Search over strain along [001] under uniaxial stress for BaSrTi2O6 (Fm-3m). Target transverse strain: −0.286 % within 0.060 %. Each run is a rigid-ion Morse calculation in LAMMPS. Calculations can be done for -1.6, -0.8, +0.8 and +1.6 % and for no other settings.

Starting point: −1.6 %. Result: 0.578 %. The result is too high. From physics, a crystal that is stretched in one direction usually shrinks across it. That points to −0.8 % as the next setting. −0.8 % gives 0.284 %. A straight line through the last two runs reaches the target at about +0.75 %. The nearest available setting is +0.8 %. It gives −0.274 %. The value is within the tolerance. The target was −0.286 %. Runs made: three runs.

Each run from the steps above is listed here. The order is the order of the runs.

| strain (%) | transverse strain (%) |
|---|---|
| −1.6 | 0.578 |
| −0.8 | 0.284 |
| 0.8 | −0.274 |